This section determines the pressure that gives W2Mo5 (C2/m) a mean nearest-neighbour distance of 2.6930 Å, within 0.0010 Å, from PBEsol calculations in VASP. The available settings are limited to 0, 2.5, 5 and 7.5 GPa.

A first run at 0 GPa gives a value of 2.7145 Å. We know that pressure usually brings the atoms closer together. As the present value is too high, the search continues with 2.5 GPa and obtains 2.7070 Å.

The last two runs define a straight line that meets the target at about 7.2 GPa. We therefore calculate at 7.5 GPa, the nearest option, which gives 2.6927 Å. This lies within the tolerance of the target, and the search ends here.